Using the unnamed code with PBEsol, runs for WMoN2 (Pmm2) at different values of thickness of a film with (100) faces are made until the mean nearest-neighbour distance comes within 0.0020 Å of 2.1292 Å. We can run at 4.3, 7.1, 10 and 12.8 Å, with nothing in between.

The search starts at 4.3 Å, which gives 2.0811 Å. With the starting run at the edge of the range and its value too low, all remaining candidates lie on one side. Result for 10 Å: 2.1233 Å. The value moved toward the target without reaching it. A run further along, at 12.8 Å, returns 2.1295 Å. That is within tolerance, so the search stops here.